The task is to find, among 8 crystals of space group R-3m, one with a Fermi velocity of 2.35 ×10⁵ m/s within 0.10 ×10⁵ m/s. Candidates are calculated one by one with optPBE-vdW in VASP 6.6.1. The volume per atom of each candidate is known from earlier calculations and is listed below.

| candidate | volume per atom (Å³) |
|---|---|
| TiVN2 | 9.2 |
| TiNbN2 | 10.3 |
| CuAuO2 | 14.9 |
| TiMoN2 | 10.0 |
| CdGeN2 | 17.0 |
| TiAlN2 | 9.1 |
| SiSn | 28.2 |
| CdSiN2 | 16.1 |

Earlier results for crystals of space group R-3m show that those with a larger volume per atom mostly have a lower Fermi velocity. This guides the choice among the candidates.

First comes TiAlN2. Its Fermi velocity is 4.61 ×10⁵ m/s. The result is too high. A crystal with a larger volume per atom follows, CdSiN2 at 16.1 Å³, and gives 2.32 ×10⁵ m/s. This crystal meets the target of 2.35 ×10⁵ m/s within the tolerance and is the one that was looked for.